# Finding the pressure at which ZnAu2SiS4 (I-42m) attains a chosen volume per atom

At what pressure does ZnAu2SiS4 (I-42m) reach a volume per atom of 19.2 Å³, within 0.1 Å³? I addressed this with a series of PET-OMAD-S calculations in UPET 0.3.1. Calculations can be carried out only at the following settings: 0, 2, 4 and 6 GPa.

I began at 0 GPa and obtained 20.0 Å³. The value obtained so far was too high. Since pressure lowers the volume per atom, I chose 2 GPa as the next setting, which gave 19.6 Å³. A straight line through the last two runs reaches the target at about 4.0 GPa. The nearest available setting is 4 GPa, which gave 19.2 Å³. With this value inside the tolerance, I stopped the search after three runs in total.